Mean nearest-neighbour distance of CsScBr3 (cubic perovskite) as a function of share of Br replaced by Cl

We look for the share of Br replaced by Cl at which CsScBr3 (cubic perovskite) has a mean nearest-neighbour distance of 2.828 Å. A deviation of up to 0.008 Å is accepted. Each run is a PBEsol calculation with VASP. Only the settings 0, 33.3, 66.7 and 100 % are available for runs.

We start at 0 %. The result is 2.899 Å. Run one sat at the edge of the available settings. The value it gave was too high. So the search can only move one way from here. Next up is 66.7 %, which gives 2.778 Å. A straight line through the last two points hits the target near 39 %. Running at 33.3 %, the closest setting, gives 2.824 Å. That is within the tolerance of the target. The search ends here.